Screening crystals that contain lithium for a given band gap

Question: which of 11 crystals that contain lithium reaches a band gap of 8.3 eV, within 0.2 eV? I compute candidates one by one using PBE0@PBE in GPAW. Structures had been relaxed with PBEsol prior to these runs. The mean atomic mass is already known for each candidate, as listed below.

```json
[
  {"candidate": "LiMgSb (half-Heusler)", "mean atomic mass (u)": 51.00},
  {"candidate": "Li3PS4 (I-42m)", "mean atomic mass (u)": 22.50},
  {"candidate": "RbLiS (P4/nmm)", "mean atomic mass (u)": 41.49},
  {"candidate": "LiBr (rock salt)", "mean atomic mass (u)": 43.42},
  {"candidate": "LiHgPO4 (Pnma)", "mean atomic mass (u)": 43.21},
  {"candidate": "LiAsF6 (R-3)", "mean atomic mass (u)": 24.48},
  {"candidate": "LiBeSb (P4/nmm)", "mean atomic mass (u)": 45.90},
  {"candidate": "LiBr (CsCl type)", "mean atomic mass (u)": 43.42},
  {"candidate": "Li2BeSiO4 (C222_1)", "mean atomic mass (u)": 14.37},
  {"candidate": "LiMgBO3 (C2/c)", "mean atomic mass (u)": 15.01},
  {"candidate": "Li4TeO5 (P-1)", "mean atomic mass (u)": 23.54}
]
```

Guide for the choice: in earlier results for crystals that contain lithium, crystals with a higher mean atomic mass have mostly had a smaller band gap. First, LiMgSb: 2.3 eV. The result is below the target. Next is LiMgBO3, whose mean atomic mass is lower at 15.01 u. It gives 7.3 eV. Since the value falls short, I move to a lower mean atomic mass and choose Li2BeSiO4 (14.37 u). The result is 8.4 eV. The result is close enough to 8.3 eV. I take this crystal as the answer.